The aim is to find the pressure at which HfN (rock salt) has a phonon-limited resistivity at 300 K of 11.4 μΩ cm to within 0.2 μΩ cm. Each run is an r2SCAN calculation in the unnamed code. Calculations are available only at 0, 5, 10 and 20 GPa.

We start at 5 GPa and obtain 14.4 μΩ cm. The result is above the target. A run at 0 GPa shows which way to move, giving 15.8 μΩ cm. A straight line through the last two runs reaches the target at about 15.7 GPa. The nearest available setting is 20 GPa, which gives 11.5 μΩ cm. This meets the target within the tolerance, which ends the search.

The runs, in the order in which they were made:

```json
[
  {"pressure (GPa)": 5, "resistivity from phonons at 300 K (μΩ cm)": 14.4},
  {"pressure (GPa)": 0, "resistivity from phonons at 300 K (μΩ cm)": 15.8},
  {"pressure (GPa)": 20, "resistivity from phonons at 300 K (μΩ cm)": 11.5}
]
```